The aim was to find which of 15 crystals of 5 elements had a formation energy of −1.469 eV/atom, within 0.090 eV/atom. The formation energy was calculated for one candidate at a time with PBEsol in Quantum ESPRESSO. The following table lists the mean atomic mass of each candidate, which was known before any calculation.

```
candidate	mean atomic mass (u)
ZrSiGeSnO8 (I-4m2)	36.6
ZrHfSn2Pb4O12 (Amm2)	76.4
CsRbTiI3Br3 (C2)	98.5
Cd2CuAg3Ge2Te8 (C2)	111.1
ZrTi2TaSi6Ge2 (C2)	56.8
KNa2Ti2AgO6 (C2)	32.1
YAl2Ga4InN8 (Pm)	40.5
K2La2Si3CO12 (Pm)	32.2
CaLiHfNbO6 (F-43m)	41.4
Rb2Se2SN2O3 (Pm)	43.7
Al6Ga4In2As3P9 (P1)	48.9
CuAgHgGeS4 (Ama2)	71.6
Y4Sc2GaInN8 (Cm)	46.4
ZrHfCoNi3Si4 (P2)	61.7
Cs2AlInBr2Cl4 (I4/mmm)	70.9
```

For crystals of 5 elements, earlier results indicated that the formation energy is mostly higher where the mean atomic mass is higher. This was used to pick candidates.

The search started from ZrTi2TaSi6Ge2, which gave −0.588 eV/atom. To bring the value down, a lower mean atomic mass was needed. K2La2Si3CO12, with a mean atomic mass of 32.2 u, came next and gave −2.490 eV/atom. From the last two results, a straight line pointed to a mean atomic mass of about 45.4 u. The remaining crystal closest to this was Y4Sc2GaInN8, with 46.4 u. Its result was −1.382 eV/atom. This was the crystal that had been looked for, and the search ended after three runs.